Mg3ZnO4 (Cmmm): finding the share of Mg replaced by Ge that gives a target lattice parameter b

This section finds the share of Mg replaced by Ge that gives Mg3ZnO4 (Cmmm) a lattice parameter b of 8.88 Å, within 0.04 Å. All runs used PBE as implemented in SIESTA 5.4.2. Only 0, 33.3, 66.7 and 100 % are available as settings for the runs.

The run at 66.7 % gives 9.33 Å. The value exceeds the target. A second run at 0 % gives 8.59 Å. A straight line through the last two runs points to about 26 %. The run at 33.3 %, the nearest setting, gives 8.89 Å. This lies within the tolerance, which ends the search after three runs.